Which of 11 films with (100) faces has a band gap of 2.13 eV, within 0.10 eV? The band gap is calculated for one candidate at a time with r2SCAN in the unnamed plane-wave code.

Below is the mean nearest-neighbour distance for every candidate. These values were calculated earlier.

```
candidate          crystal structure                     film  mean nearest-neighbour distance (Å)
Zn4TeSe2S(100)                 I-42m                    5.7 Å                               2.4528
SrCu2Sb2(100)                 P4/nmm                   11.3 Å                               2.7339
ScPd7As2(100)                 I4/mmm                    8.0 Å                               2.5302
ZnCd2Te3(100)                   Imm2                    8.9 Å                               2.6762
Al4In8Cu3Ag3(100)                  –  10 Å, Al at the surface                               2.6446
NbAl5Ni2(100)                 I4/mmm                    9.8 Å                               2.4719
SiC(100)                        C2/m                   19.9 Å                               1.7391
ThSO(100)                     P4/nmm                    3.9 Å                               2.4677
ReGe2(100)                      C2/m                   12.0 Å                               2.5245
HgSO4(100)                    Pmn2_1                    6.6 Å                               1.6069
KAg2AsO4(100)                  I-42m                    5.9 Å                               1.9498
```

Earlier results for films with (100) faces show that a larger mean nearest-neighbour distance mostly goes with a smaller band gap. This guides the choice of candidates. The search starts with ReGe2(100). The result is 0.00 eV. The value falls short. Moving to a smaller mean nearest-neighbour distance, the next candidate is KAg2AsO4(100) (1.9498 Å). It gives 1.33 eV. Too low. SiC(100) is chosen next for its smaller mean nearest-neighbour distance of 1.7391 Å. The result is 0.72 eV. The run for SiC(100) went the wrong way. The mean nearest-neighbour distance evidently does not settle the outcome by itself. With the value too low, a candidate with a smaller mean nearest-neighbour distance follows. HgSO4(100), whose mean nearest-neighbour distance is 1.6069 Å, gives 2.07 eV. The search ends with this crystal, after four runs. Its result is within the tolerance.